# The density of ScTaSi2O8 (I-4m2) and the biaxial strain in the (110) plane that delivers it

We set out to find which biaxial strain in the (110) plane gives ScTaSi2O8 (I-4m2) a density of 5.474 g/cm³, within 0.007 g/cm³, by calculating with PBEsol in SIESTA. Any answer has to come from a short list, since runs are available at -0.75, 0, +0.75 and +1.5 % and nowhere in between.

The first run, at 0 %, gives 5.490 g/cm³. So far the value is too high. Since stretching a crystal usually lowers its density, the next setting to try is +0.75 %, which gives 5.456 g/cm³. No setting meets the target of 5.474 g/cm³. It lies between the values for the adjacent settings 0 % and +0.75 %, and both fall outside the tolerance. 0 % comes closest, with 5.490 g/cm³. A simple linear interpolation puts the crossing point at around +0.35 %.